**Matching a wanted bulk modulus within a set of crystals that contain phosphorus**

Among 16 crystals that contain phosphorus, one with a bulk modulus of 82 GPa, within 4 GPa, is sought. Calculations with MACE-MPA-0 in MACE 0.3.16 are run one candidate at a time.

We start from known values of the mean nearest-neighbour distance. Earlier calculations give them for all candidates, as listed below.

| candidate | structure | mean nearest-neighbour distance (Å) |
|---|---|---|
| InP | rock salt | 2.763 |
| TaNbP2 | C2/m | 2.466 |
| BaBe2P2 | I4/mmm | 2.475 |
| AlGaBP3 | C222_1 | 2.142 |
| Al4SbAs2P | I-4 | 2.448 |
| Mn2PCl | P-6m2 | 2.461 |
| Ga3In5Sb4P4 | Pm | 2.577 |
| Ga4B2SbAsP4 | C222 | 2.245 |
| TaNb4P5 | C2/m | 2.473 |
| Al4AsP3 | R3m | 2.387 |
| Al4SbP3 | Amm2 | 2.411 |
| In5As2P3 | I-4m2 | 2.610 |
| TiFeP | half-Heusler | 2.375 |
| Al6PN5 | Cm | 1.947 |
| Al5AsP2N2 | Cm | 2.074 |
| Al5Sb2As2P | Cm | 2.478 |

For crystals that contain phosphorus, earlier results link the mean nearest-neighbour distance and the bulk modulus. A larger mean nearest-neighbour distance mostly means a lower bulk modulus. The choice of candidates follows this rule.

We start with Al4SbAs2P, which gives 77 GPa.

This is too low, so the next candidate has a smaller mean nearest-neighbour distance: Al4SbP3, with 2.411 Å. It gives 84 GPa.

This matches the target of 82 GPa. The search stops with this crystal.